A target density among crystals of three elements

There are 12 crystals of three elements to choose from, and the target is a density of 6.014 g/cm³, within 0.300 g/cm³. Each candidate gets its own RPBE calculation in GPAW.

For every candidate, the mean atomic mass is known in advance, as follows.

```
candidate                  mean atomic mass (u)
SiGeO4 (Cmmm)                                27
InAg2Au (P3m1)                              132
TiSi2O6 (C222)                               22
Al2InAs3 (I-4m2)                             66
BaSnO3 (cubic perovskite)                    61
LaPd2As2 (I4/mmm)                           100
LiZnP (half-Heusler)                         34
GaAlP2 (P3m1)                                40
Ru4Si3C (R3)                                 63
In2SbP (P3m1)                                96
TiPtGe (half-Heusler)                       105
AlCuRu (half-Heusler)                        64
```

Among crystals of three elements, a higher mean atomic mass has mostly gone together with a higher density in earlier results, and that pattern guides the search.

Starting with LiZnP, the calculation gives 3.478 g/cm³. Since the value is below the target, Al2InAs3 follows, its mean atomic mass of 66 u being higher. It returns 4.189 g/cm³. To bring the value up, a crystal with a higher mean atomic mass is chosen: In2SbP, at 96 u. It gives 4.957 g/cm³. Below the target, then. Next in line is TiPtGe, chosen for its higher mean atomic mass of 105 u, and it gives 9.584 g/cm³. By a linear estimate from the last two results, the target lies near a mean atomic mass of 98 u. The closest remaining candidate is LaPd2As2, at 100 u, which yields 8.147 g/cm³. After five runs, the search ends without a match. Judging by the results so far and the rule that steered the search, the crystal being sought should have a mean atomic mass between 96 u and 100 u, yet none of the untried candidates falls in that range. The nearest result came from In2SbP, at 4.957 g/cm³.